For CsPt2Se3 (R-3m), we look for the biaxial strain in the (0001) plane at which the effective hole mass comes to 1.042 mₑ, allowing a deviation of 0.010 mₑ. Each run uses PBE in ABINIT. Calculations are available only at the following settings: -0.5, 0, +0.5 and +1 %.

Starting at -0.5 %, the calculation yields 1.252 mₑ. Our first choice was an extreme setting, and it produced a value that is too high. Only one side of the range is left to search. Running +0.5 % gives 1.038 mₑ. We have reached the target of 1.042 mₑ within the tolerance, so we stop.